Calculations in VASP with PBE are used here. They should find the share of Ga replaced by Pb at which Ga3SbAs2 (P3m1) reaches a lattice parameter a of 4.240 Å, within 0.004 Å. The choice of settings is fixed. Calculations can be done at 0, 3.7, 8.33 and 16.67 %, and at no other values.

We start at 3.7 %. The result is 4.209 Å. Too low, then. With one run, the direction is not yet clear. We try 16.67 % next and get 4.260 Å. Draw a straight line through the last two results. It hits the target at about 11.6 %. We run the nearest setting, 8.33 %, and get 4.241 Å. This is within the tolerance. The search ends.

For reference, every run is listed below in sequence.

| share replaced (%) | a (Å) |
|---|---|
| 3.7 | 4.209 |
| 16.67 | 4.260 |
| 8.33 | 4.241 |